The goal is the biaxial strain in its plane at which Sb2Te2Se (single layer) has an electron affinity of 4.398 eV, to within 0.040 eV. Each run uses PBE in GPAW 26.7.0. The available settings are 0, +1.2, +2.4 and +4.8 %. No others can be computed.

Start at +2.4 %. This gives 4.774 eV.

This is too high. With a single run the direction is unknown, so we test 0 % and get 4.405 eV. This meets the target, 4.398 eV, within the tolerance. The search took two runs.